## Thickness of a hydrogen-capped film with (110) faces required for a specified ionisation energy in SiC (zinc blende)

At which thickness of a hydrogen-capped film with (110) faces does the ionisation energy of SiC (zinc blende) come to 5.055 eV, within 0.002 eV? Calculations with PBEsol in GPAW answer this. Calculations can be carried out for 6.2, 10.8, 15.4 and 20 Å only, and at no other setting.

The search starts at 20 Å, which gives 5.049 eV.

Result of the first run, made at an extreme setting: too low. This leaves settings on one side only. 15.4 Å is run next and gives 5.055 eV.

This is within tolerance of the target, and the search ends.